ZnCd2Te2Se (P3m1) with the biaxial strain in the (10-10) plane varied to match a required volume per atom

We wanted to find the biaxial strain in the (10-10) plane at which the volume per atom of ZnCd2Te2Se (P3m1) came to 29.851 Å³, within 0.050 Å³, and answered this with PET-OMAD-S calculations in UPET 0.3.1. The available settings were -1.6, -0.8, 0, +0.8 and +1.6 %, and no calculations were made between or beyond them.

Starting at 0 %, we found 30.095 Å³. At this stage the value was too high. It is known that stretching a crystal usually gives it more volume. The search therefore continued with −1.6 %, and the result was 29.623 Å³. Drawing a straight line through the last two results, we estimated the target at about −0.83 %. We ran at −0.8 %, the nearest available setting, and obtained 29.860 Å³. This was within the tolerance of the target, and the search ended after three runs.